**Determination of the share of Pt replaced by Ir that yields a target shear modulus in Pt (fcc)**

This study seeks the share of Pt replaced by Ir that brings the shear modulus of Pt (fcc) to 34.9 GPa, within 10.0 GPa, by means of PET-OMAD-S calculations with UPET. Runs could be performed exclusively at 0, 25, 50, 75 and 100 %, and no intermediate settings were considered.

The search starts at 25 % and returns 99.7 GPa.

The first value is above the target, and a single point cannot show the trend. A run at 50 % therefore follows, giving 143.4 GPa.

Reversing direction after the unfavourable step, we perform a run at 0 %, which gives 39.7 GPa.

This falls within the tolerance, and the search is accordingly concluded.